Control of the volume per atom of TiSi (Pnma) through the strain along [001] under uniaxial stress

At what strain along [001] under uniaxial stress does the volume per atom of TiSi (Pnma) come to 14.59 Å³, within 0.01 Å³? Calculations with PBEsol in VASP provide the answer. I could run the calculations only at the following settings: -1, 0, +1 and +2 %.

I began at −1 %, which gave 14.42 Å³. The last result was too low, and because stretching a crystal usually gives it more volume, the following run used 0 %. It returned 14.50 Å³.

A straight line through the last two runs reaches the target at about +1.1 %. The nearest available setting is +1 %, and it gave 14.59 Å³. This is within the tolerance, so the search ended there after three runs.